Candidates: 10 crystals that contain bismuth. Target band gap 1.1 eV ± 0.1 eV. One calculation per candidate, PBEsol, CP2K. Known values of volume per atom from previous calculations, per candidate:

```
candidate          structure  volume per atom (Å³)
TaFeBi          half-Heusler                  18.5
Bi2SbS3                P-3m1                  24.4
BiSbAs2O10               P-1                  14.6
TaBiO4                  Cmmm                  14.3
Au3Bi2                 P-3m1                  24.5
PdBi               NiAs type                  23.0
CsRb3Ag2Bi2F12         P-4m2                  20.2
CaBiO3                P2_1/c                  14.8
NaTi2BiO6               P4mm                  12.3
IrBi3                   Im-3                  29.4
```

Among crystals that contain bismuth, those with a larger volume per atom have mostly had a smaller band gap in earlier results, so the search uses volume per atom as a guide.

Run 1, CaBiO3: band gap 0.7 eV. This is too low, so the next candidate has a smaller volume per atom: NaTi2BiO6, with 12.3 Å³. It gives 2.3 eV. Estimate by straight line: volume per atom ≈ 14.2 Å³. Next TaBiO4 (14.3 Å³): 1.8 eV. Above target, so larger volume per atom next: BiSbAs2O10, volume per atom 14.6 Å³, gives 1.0 eV. BiSbAs2O10 reaches 1.0 eV, which meets the target. Four runs in total.